Finding the share of Cd replaced by Mg at which CdS (zinc blende) reaches a set density

The task is to find the share of Cd replaced by Mg at which CdS (zinc blende) has a density of 2.0 g/cm³, within 0.1 g/cm³. The runs use HSE06 in the unnamed code. Only the following settings are available: 0, 25, 50, 75 and 100 %.

A first calculation at 50 % yields 3.5 g/cm³. The result lies above the target. To find the direction, a second run is made at 75 %: 2.8 g/cm³.

Right direction, too short a step: 100 % is tried next and gives 2.1 g/cm³. The search therefore ends here, after three runs, with a result close enough to 2.0 g/cm³.